### Choice of a crystal among crystals that contain aluminium by band gap

Among 13 crystals that contain aluminium, which one reaches a band gap of 1.34 eV within 0.20 eV? AM05 calculations in SIESTA test one candidate at a time. From earlier calculations, the candidates have the following values of mean nearest-neighbour distance:

| candidate | mean nearest-neighbour distance (Å) |
|---|---|
| Al5AsP4 (Cm) | 2.3863 |
| AlGa5P6 (P3m1) | 2.3681 |
| AlCoO3 (R-3) | 1.8677 |
| AlGa5N6 (P3m1) | 1.9379 |
| AlGa2N3 (I-4m2) | 1.9260 |
| AlIn3SbP3 (Cm) | 2.5302 |
| LaAlO3 (R-3c) | 2.0232 |
| CaAl2 (cubic Laves) | 2.9646 |
| Al2Cu3Ag3 (Pmm2) | 2.6544 |
| Al2W3 (C2/m) | 2.6796 |
| AlRu2Mo (Heusler) | 2.6247 |
| YAl3O6 (R3) | 1.9114 |
| Al2InAgTe4 (I-4) | 2.7363 |

The search is guided by a trend seen in earlier results for crystals that contain aluminium: where the mean nearest-neighbour distance is larger, the band gap is mostly smaller.

First comes Al2W3. Its band gap is 0.00 eV. The value is too low. With a smaller mean nearest-neighbour distance of 2.3681 Å, AlGa5P6 is next and gives 1.40 eV. Its result meets the target of 1.34 eV within the tolerance, and the search among the crystals ends.